Pressure and the density of GaAlP2 (P-4m2)

At which pressure does the density of GaAlP2 (P-4m2) reach 3.34 g/cm³, within 0.01 g/cm³? Calculations with r2SCAN in VASP answer this question. Runs are restricted to 0, 1.5, 3 and 4.5 GPa, and no intermediate settings can be computed.

The first run, at 0 GPa, gives 3.23 g/cm³.

It is known that pressure raises the density. As the current value is too low, the next setting is 3 GPa, and it gives 3.34 g/cm³. Since the result falls within the tolerance of the target, the search ends.